The question is which of 11 crystals of space group P-3m1 has a maximum zone-centre phonon frequency without LO shift of 335 cm⁻¹, within 10 cm⁻¹. To answer it, the maximum zone-centre phonon frequency without LO shift is calculated with rVV10 in the unnamed code, one candidate after the other. For every candidate, the mean atomic mass is known in advance and given below.

```
candidate  mean atomic mass (u)
Ga2CCl2                      44
ReTeSe                      131
Ga2Pb2Te5                   132
ReSnSe2S2                    88
TaWTe4                      146
ZrSnSe4                      88
CdSb4Te7                    124
TaWSe4                      113
Sc2Ge2S5                     44
MgMn2O8                      24
YCl                          62
```

Among crystals of space group P-3m1, a higher mean atomic mass mostly goes with a lower maximum zone-centre phonon frequency without LO shift, according to earlier results. The search uses this to choose the next candidate.

1. For MgMn2O8, the first candidate, the calculated maximum zone-centre phonon frequency without LO shift is 981 cm⁻¹.
2. Too high. A higher mean atomic mass should help, so Ga2Pb2Te5 (132 u) comes next and yields 131 cm⁻¹.
3. A linear estimate based on the last two results points to a mean atomic mass of about 106 u, and TaWSe4, the nearest remaining candidate at 113 u, yields 279 cm⁻¹.
4. The value falls short of the target, so the next choice is ReSnSe2S2, whose mean atomic mass is lower at 88 u. Its result is 330 cm⁻¹.

With this result, the search has found its crystal after four runs.